Finding the pressure that gives K2Te (antifluorite) a wanted bulk modulus

Our aim is to tune the pressure until the bulk modulus of K2Te (antifluorite) equals 27.4 GPa within 0.9 GPa, with every step computed using PBEsol in Quantum ESPRESSO. The calculations, however, can only be carried out at 0, 1.5, 3 and 4.5 GPa, and at no other settings.

Starting at 0 GPa, we obtain 14.4 GPa. With the first setting at the end of the range giving a value that is too low, there is only one direction left in which to look. The search therefore continues with 1.5 GPa, which yields 21.4 GPa.

If the last two results are joined by a straight line, the target falls at about 2.8 GPa. The closest setting on offer is 3 GPa, which gives 26.9 GPa. With this result inside the tolerance, the search stops, having taken three runs in total.